**Density among crystals of three elements**

For 12 crystals of three elements, the density is not yet known. The crystal that reaches 7.57 g/cm³, within 0.20 g/cm³, is located by calculating the candidates successively with rev-vdW-DF2 in VASP. The mean atomic mass is already known for each candidate and is listed below:

```json
[
  {"candidate": "Ga2SeS (C2/m)", "mean atomic mass (u)": 62.6},
  {"candidate": "Bi2SeO5 (Aem2)", "mean atomic mass (u)": 72.1},
  {"candidate": "AlB2P3 (Fmm2)", "mean atomic mass (u)": 23.6},
  {"candidate": "B3SbN4 (P-6m2)", "mean atomic mass (u)": 26.3},
  {"candidate": "TaGe2Sb (P3m1)", "mean atomic mass (u)": 112.0},
  {"candidate": "SiPI (P3m1)", "mean atomic mass (u)": 62.0},
  {"candidate": "VMoTe4 (P-6m2)", "mean atomic mass (u)": 109.5},
  {"candidate": "PdBrCl (P3m1)", "mean atomic mass (u)": 73.9},
  {"candidate": "Mo4Te3Se5 (Pm)", "mean atomic mass (u)": 96.8},
  {"candidate": "Sb4PI (P4mm)", "mean atomic mass (u)": 107.5},
  {"candidate": "AlBSb2 (Pmma)", "mean atomic mass (u)": 70.3},
  {"candidate": "ScHO2 (P6_3/mmc)", "mean atomic mass (u)": 19.5}
]
```

Earlier results for crystals of three elements show that those with a higher mean atomic mass mostly have a higher density. This guides the choice of candidates.

Sb4PI is calculated first and gives 6.03 g/cm³.

Since the value is too low, TaGe2Sb is calculated next, its mean atomic mass (112.0 u) being higher. The result is 7.54 g/cm³.

Its value lies within the tolerance, and this crystal is accordingly the one that was sought. The search required two runs.